We are looking among 10 sheets that contain bismuth for one with an electron affinity of 4.02 eV, to within 0.04 eV. Each candidate is calculated separately with PBEsol+D3 in GPAW. Before these calculations, all structures had been relaxed with PBE+D3(BJ). For each candidate, the band gap is known from earlier calculations and is given in the following table.

```
candidate,form,band gap (eV)
BiSbTeSe2,"parallel, Se over Se",0.655
BiI3,3 layers,2.346
Bi2Se3,3 layers,0.375
InBiSe3,2 layers,0.496
Bi3SbTe6,2 layers,0.520
BiSbTe2Se,"turned 180°, Te over Sb",0.498
Bi2Sb4Te9,single layer,0.826
BiSbS3,single layer,1.136
BiSbI6,2 layers,2.168
Bi2TeSe2,3 layers,0.564
```

Among sheets that contain bismuth, a larger band gap mostly goes with a smaller electron affinity, according to earlier results. This tells us where to look first.

The first candidate is BiSbS3. Its electron affinity comes out as 4.93 eV. Above target, so we go to BiI3, whose band gap is larger at 2.346 eV. Result: 4.04 eV. The result lies within the tolerance, so this crystal is the one we wanted.